A crystal with a wanted effective electron mass among crystals that contain magnesium

Among 9 crystals that contain magnesium, we search for one with an effective electron mass of 0.13 mₑ within 0.02 mₑ, calculating each candidate separately with PBE in Quantum ESPRESSO.

Here are the candidates together with their band gap, taken from earlier calculations.

```
candidate,structure,band gap (eV)
MgCd2TeSe2,P3m1,0.666
MgCdS2,R-3m,1.365
Mg5Se2S3,R3m,2.677
MgF2,rutile,6.816
Mg5SeS4,R3m,2.655
MgSc2SiO6,P-6m2,2.181
Mg2Cd2TeSe3,Cm,1.000
Mg3Cd3Se5S,P3m1,1.099
Mg10ZnCdO12,P-1,3.044
```

To guide the choice, we use a trend from earlier results for crystals that contain magnesium: those with a larger band gap mostly have a larger effective electron mass. The first candidate is Mg5Se2S3, whose effective electron mass comes out as 0.23 mₑ. Too high, then. Next is MgSc2SiO6, whose band gap of 2.181 eV is smaller, and it yields 0.62 mₑ. The value for MgSc2SiO6 went the wrong way, which shows that band gap alone does not decide the outcome. We go on. To bring the value down, MgCd2TeSe2 is calculated (band gap 0.666 eV, smaller): 0.09 mₑ. By a straight line through the two latest results, the target lies near a band gap of 0.780 eV. Trying Mg2Cd2TeSe3 (1.000 eV) gives 0.13 mₑ. Here we have found the crystal in question, and no further run is needed.